A search of crystals of space group P3m1 for a specified elastic constant C13

We search among 10 crystals of space group P3m1 for a crystal with an elastic constant C13 of 9.2 GPa, within 1.0 GPa. We calculate the elastic constant C13 for one candidate at a time with r2SCAN+rVV10 in VASP. The table below gives the mean nearest-neighbour distance of every candidate from earlier calculations.

```
candidate  mean nearest-neighbour distance (Å)
Ge3Te2Se                                  2.76
WSnSe2S2                                  2.53
PtSnS4                                    2.48
Al3P2N                                    2.13
TiSnSe4                                   2.63
MgCdHgSe3                                 2.61
PbI2                                      3.24
AlGa2SbP2                                 2.40
Ga3AsP2                                   2.37
Hf2Se3S                                   2.62
```

The choice of candidates follows a trend seen in earlier results for crystals of space group P3m1. In these, a larger mean nearest-neighbour distance usually comes with a lower elastic constant C13. We start with WSnSe2S2 and obtain an elastic constant C13 of 14.0 GPa. To bring the value down, we move to MgCdHgSe3, which has a larger mean nearest-neighbour distance (2.61 Å). Its result is 37.3 GPa. MgCdHgSe3 departs from the expected trend and moves the value away from the target. Other factors than the mean nearest-neighbour distance play a role, and the search continues. A larger mean nearest-neighbour distance should lower the result, so we calculate PbI2, with 3.24 Å, and find 8.9 GPa. This crystal fulfils the criterion, which concludes the search.